Our question concerns SnC (P6_3mc): for which biaxial strain in the (0001) plane is its maximum zone-centre phonon frequency without LO shift equal to 654.6 cm⁻¹, within a tolerance of 1.0 cm⁻¹? We answer it by calculation, using the unnamed plane-wave code with PBEsol. Only the settings -1.6, -0.8, 0, +0.8 and +1.6 % are available for the calculations.

We begin at 0 % and obtain 647.5 cm⁻¹. The result falls short of the target. With only one point, the right direction is unknown, so a second calculation follows at +1.6 %. It gives 634.3 cm⁻¹.

A linear estimate from the last two runs places the target near -0.86 %. The closest setting we can use is -0.8 %, and there the result is 654.8 cm⁻¹. The value agrees with the target of 654.6 cm⁻¹ within the tolerance, which concludes the search after three runs.